For Ti2CS (P6_3/mmc), the biaxial strain in the (0001) plane is varied until the basal-plane phonon-limited resistivity at 300 K comes to 12.30 μΩ cm, within 0.20 μΩ cm. The calculations use PBEsol in the unnamed plane-wave code. The available settings are -2, -1, 0, +1 and +2 %, and runs at any other setting are not possible.

A first calculation at 0 % yields 13.86 μΩ cm. The value is too high, and a single point gives no direction. A second run at +1 % gives 14.90 μΩ cm. Wrong direction. The next run, at -1 %, lies on the opposite side and yields 13.15 μΩ cm. The last two results, joined by a straight line, reach the target at about -2.0 %. At -2 %, the nearest available setting, the result is 12.30 μΩ cm. That meets the target of 12.30 μΩ cm. Search complete.